## Search for a target effective hole mass among crystals that contain barium

The question is which of 11 crystals that contain barium has an effective hole mass within 0.05 mₑ of 0.28 mₑ. r2SCAN calculations in the unnamed plane-wave code are done for one candidate at a time. The table below lists the minimum direct gap of each candidate, taken from earlier calculations.

```
candidate   structure  minimum direct gap (eV)
CsBaBr3          Pnma                    5.023
BaPdO3       P6_3/mmc                    2.063
Ba3In2S3O3       Imm2                    1.363
BaAg2O2      I4_1/amd                    2.167
BaCaH4         Pmn2_1                    3.575
BaTi2SnO7        Imma                    1.711
BaCaTi2O6        Amm2                    2.916
Ba2ZnAsN       P2_1/m                    0.973
Ba2SbPO6        Fm-3m                    3.190
BaHf2PbO6        Imm2                    4.405
BaHfTiSnO6      F-43m                    2.929
```

Earlier results for crystals that contain barium show that those with a larger minimum direct gap mostly have a larger effective hole mass. This was used to guide the choice.

For the first candidate, Ba3In2S3O3, the result is 1.09 mₑ. Since the value is too high, the next candidate should have a smaller minimum direct gap. Ba2ZnAsN (0.973 eV) is chosen and gives 0.31 mₑ. The search ends here, as this crystal fits the target. In total, two runs were made.